This search covers 9 crystals with the hcp structure. The aim is a maximum zone-centre phonon frequency without LO shift of 261.4 cm⁻¹, within 6.0 cm⁻¹, calculated with PBE+rVV10L in VASP, one crystal after another. Below, the table gives each candidate with its mean nearest-neighbour distance from earlier calculations.

\begin{tabular}{lr}
\hline
candidate & mean nearest-neighbour distance (Å) \\
\hline
Pb & 3.506 \\
Ge & 2.981 \\
Pt & 2.753 \\
Al & 2.826 \\
Re & 2.750 \\
Mg & 3.168 \\
Ru & 2.645 \\
Sn & 3.363 \\
Os & 2.689 \\
\hline
\end{tabular}

Among crystals with the hcp structure, a larger mean nearest-neighbour distance mostly goes with a lower maximum zone-centre phonon frequency without LO shift, according to earlier results. The search uses this to pick candidates.

Mg goes first, with a maximum zone-centre phonon frequency without LO shift of 253.9 cm⁻¹. We need a higher value and turn to Ge, with a smaller mean nearest-neighbour distance of 2.981 Å. It returns 126.2 cm⁻¹. This does not fit the rule of thumb: Ge lands further from the target. Other things besides the mean nearest-neighbour distance matter, so we keep searching. We need a higher value and turn to Ru, with a smaller mean nearest-neighbour distance of 2.645 Å. It returns 258.5 cm⁻¹. This crystal fits 261.4 cm⁻¹, so the search closes after three runs.